Which share of As replaced by C gives Al4As3P (Amm2) a maximum gap near the Fermi level of 1.038 eV, within 0.010 eV? Each run is a PBEsol calculation in the unnamed plane-wave code. Runs are limited to 0, 5.56, 8.33 and 16.67 %.

Initial setting 16.67 % gives 0.742 eV. With the first run at one end of the range and its value too low, there is only one direction left to search. 8.33 % comes next and yields 1.040 eV.

That lies close enough to the target of 1.038 eV, and the search stops here after two runs. Between the runs, an interpolation puts exactly 1.038 eV at about 8.39 %.